Calculations with PBE in Quantum ESPRESSO are used to identify which of 10 films that contain magnesium has an ionisation energy of 4.866 eV, within 0.070 eV. The candidates are treated one at a time. The crystal structures used here had previously been relaxed with PBEsol. The table below gives, for each candidate, the band gap from earlier calculations.

| candidate | crystal structure | film | band gap (eV) |
|---|---|---|---|
| Mg2TeSe(11-20) | – | 9 Å, Se at the surface | 2.705 |
| Sr2MgH5I(10-10) | – | 9 Å, I at the surface | 2.048 |
| MgGeN2(11-20) | P3m1 | 11.2 Å | 0.734 |
| Na2Mg2SbAs(110) | Pmma | 9.0 Å | 0.911 |
| MgZnCd2S4(11-20) | P3m1 | 10.0 Å | 2.147 |
| MgZnO2(11-20) | R-3m | 9.0 Å | 1.178 |
| MgF2(110) | rutile | 16.4 Å | 5.984 |
| Mg2SeS(11-20) | R-3m | 9.4 Å | 1.118 |
| MgCdSe2(11-20) | R-3m | 7.9 Å | 0.596 |
| MgSiO3(100) | – | 10 Å, Si at the surface | 3.262 |

Earlier results for films that contain magnesium show that those with a larger band gap mostly have a higher ionisation energy. This guides the choice of candidates.

Starting with MgGeN2(11-20), the calculation gives an ionisation energy of 4.766 eV.

The result lies below the target. Moving to a larger band gap, the next candidate is Na2Mg2SbAs(110), at 0.911 eV, and it gives 4.026 eV.

The value obtained for Na2Mg2SbAs(110) departs from the target rather than approaching it. This shows that the band gap is not the only relevant factor, and further candidates are considered. Since the value is too low, a candidate with a larger band gap follows, namely Sr2MgH5I(10-10) with 2.048 eV. The calculation gives 5.121 eV.

As the value exceeds the target, the next candidate is chosen with a smaller band gap. This is MgZnO2(11-20) (1.178 eV), which yields 4.808 eV.

The search is complete, since this crystal meets the target, 4.866 eV.